The question is at which biaxial strain in the (0001) plane the band gap of HfS2 (CdI2 type) comes to 0.650 eV, within 0.007 eV. The runs use LDA in VASP 6.6.1. Runs are possible only at -1, -0.5, 0, +0.5 and +1 %.

Run 1 is at +0.5 %. It gives 0.635 eV.

The result lies below the target. A second run at −0.5 % is needed to find the direction. It gives 0.566 eV.

This moved away from the target. Going the other way, to +1 %, gives 0.668 eV.

The search ends without a match. The target 0.650 eV lies between the results for +0.5 % and +1 %. These are neighbouring settings. Both results miss the tolerance. Setting +0.5 % comes closest, at 0.635 eV. Linear interpolation gives about +0.73 %.